Screening crystals that contain caesium for a target formation energy

We looked for a crystal with a formation energy of −1.708 eV/atom, within 0.080 eV/atom, among 13 crystals that contain caesium. Each candidate was calculated in turn with PBE in the unnamed code. Earlier calculations had already given the mean nearest-neighbour distance for every candidate. These values are collected below.

| candidate | structure | mean nearest-neighbour distance (Å) |
|---|---|---|
| CsRbHgPdI6 | I-4m2 | 2.9976 |
| Cs2Pb2I3Cl3 | P-4m2 | 3.2198 |
| Cs4PtIrF12 | P-3m1 | 2.2456 |
| CsLaZrHfO6 | Cm | 2.2124 |
| CsScWMoO8 | P3m1 | 1.9372 |
| Cs4NbBiBr4Cl8 | C2/m | 2.8092 |
| Cs2InTlCl6 | R3m | 2.8806 |
| Cs2NaMoF6 | Fm-3m | 2.3373 |
| Cs2InTlCl6 | Fm-3m | 2.8939 |
| CsLuTi2O6 | Amm2 | 1.9892 |
| CsNiCl3 | P6_3/mmc | 2.6726 |
| Cs2RbGe3I9 | P-3m1 | 3.2389 |
| Cs4TiGeCl12 | R-3m | 2.6652 |

Among crystals that contain caesium, a larger mean nearest-neighbour distance had mostly gone with a higher formation energy in earlier results. The choice of candidates followed this trend.

The first crystal calculated was CsNiCl3. Its formation energy came out at −1.262 eV/atom.

Too high a value led to Cs2NaMoF6, whose mean nearest-neighbour distance of 2.3373 Å was smaller. The calculation gave −2.637 eV/atom.

A straight line through the two most recent results met the target at a mean nearest-neighbour distance of about 2.5638 Å. Since Cs4TiGeCl12 came nearest with 2.6652 Å, it was taken next and gave −1.683 eV/atom.

This crystal matched the target, and the search was complete after three runs.